# Finding the pressure at which SrSnO3 (I4/mcm) reaches a target onset of strong absorption

For SrSnO3 (I4/mcm), the pressure giving an onset of strong absorption of 5.453 eV within 0.020 eV is located with HSE06 calculations in VASP. Computations were restricted to 0, 1.5, 3 and 6 GPa.

A first run at 0 GPa gives 5.243 eV.

With the first run at an end of the range and its value too low, the remaining candidates all lie on one side. 3 GPa comes next and yields 5.448 eV.

The result matches the target of 5.453 eV within tolerance, and no further runs are needed.